**Which of the films that contain cadmium has the wanted ionisation energy**

Among 12 films that contain cadmium, we look for one with an ionisation energy of 6.072 eV ± 0.070 eV. Candidates are calculated one by one with PBE in GPAW 26.7.0. The mean nearest-neighbour distance of each candidate is known from earlier calculations and listed below.

| candidate | crystal structure | film | mean nearest-neighbour distance (Å) |
|---|---|---|---|
| Cd5Te2Se3(100) | Imm2 | 6.8 Å | 2.6676 |
| Cd2SnF6(100) | I4/mmm | 7.9 Å | 2.2828 |
| Cs2CdF4(001) | I4/mmm | 22.3 Å | 2.4869 |
| Zn2CdSe2S(010) | Cm | 8.1 Å | 2.3941 |
| CdAs(001) | Pbca | 12.2 Å | 2.5674 |
| CdHgS2(11-20) | P3m1 | 8.4 Å | 2.5123 |
| CaCd2P2(11-20) | P-3m1 | 8.6 Å | 2.6705 |
| Cd2SeS(11-20) | P3m1 | 6.4 Å | 2.5376 |
| ZnCd2Te3(100) | I-4m2 | 4.6 Å | 2.6935 |
| MgZn2CdS4(11-20) | P3m1 | 7.9 Å | 2.3445 |
| CdF2(111) | fluorite | 12.7 Å | 2.3699 |
| ZnCd2S3(11-20) | P3m1 | 4.1 Å | 2.3744 |

In earlier results for films that contain cadmium, mean nearest-neighbour distances and ionisation energies mostly move in opposite directions. A larger mean nearest-neighbour distance thus suggests a lower ionisation energy.

First candidate: Zn2CdSe2S(010), with 5.811 eV. The result is below the target. A smaller mean nearest-neighbour distance is needed, so MgZn2CdS4(11-20) (2.3445 Å) comes next and gives 6.154 eV. Drawing a straight line through the last two results gives a mean nearest-neighbour distance of about 2.3564 Å. The closest remaining crystal is CdF2(111), at 2.3699 Å, with 8.255 eV. CdF2(111) does not follow the guide, as its result moved away from the target. So more than mean nearest-neighbour distance matters, and the search continues. Since the value is too high, the next candidate has a larger mean nearest-neighbour distance: ZnCd2S3(11-20), with 2.3744 Å. Result: 6.064 eV. The search is over: this is the crystal sought. Total: four runs.